This part of the data set records a search for the share of Pt replaced by Pd that brings the volume per atom of Pt3Sn4 (C2/m) to 20.974 Å³, to within 0.010 Å³, using calculations with PBEsol in VASP. The settings available for runs are 0, 16.7, 66.7, 83.3 and 100 %, and each run uses exactly one of them.

The search begins at 0 %, where the result is 21.017 Å³. The search began at one end of the settings, where the result turned out too high. Only one direction was left open after that, and the following run, at 16.7 %, gave 20.968 Å³. As this lies within the tolerance of the target, the search ended at this point. By interpolation between the calculated points, the value would be exactly 20.974 Å³ at about 14.7 %.